# The pressure that gives Cd5HgSe6 (P-3m1) a chosen mean nearest-neighbour distance

The aim is to find the pressure at which the mean nearest-neighbour distance of Cd5HgSe6 (P-3m1) reaches 2.800 Å, within 0.001 Å. Calculations with LDA in CP2K 2026.2 answer this. Calculations could be carried out at 0, 0.5, 1 and 2 GPa and at no other settings.

At 1 GPa, the calculation yields 2.787 Å.
The result so far is too low. It is known that pressure usually brings the atoms closer together. The next run therefore uses 0 GPa. It gives 2.799 Å.
The result falls within the tolerance. In total, the search took two runs.